**Reaching a set density in CuRhO2 (R-3m) by changing the biaxial strain in the (0001) plane**

The question is at which biaxial strain in the (0001) plane the density of CuRhO2 (R-3m) reaches 6.954 g/cm³, within 0.010 g/cm³. We answer it with MACE-MPA-0+D3(BJ) calculations in MACE. The available runs are at -0.8, 0, +0.8 and +1.6 % only.

The first calculation is at 0 %, and it gives 6.926 g/cm³. The current value is too low, and stretching a crystal usually lowers its density. So the next run uses -0.8 %. The result is 6.997 g/cm³. The two neighbouring settings -0.8 % and 0 % give results on either side of 6.954 g/cm³, and both are outside the tolerance. 0 % is the nearer of the two, with 6.926 g/cm³. If we connect the two results with a straight line, it meets 6.954 g/cm³ at about -0.32 %.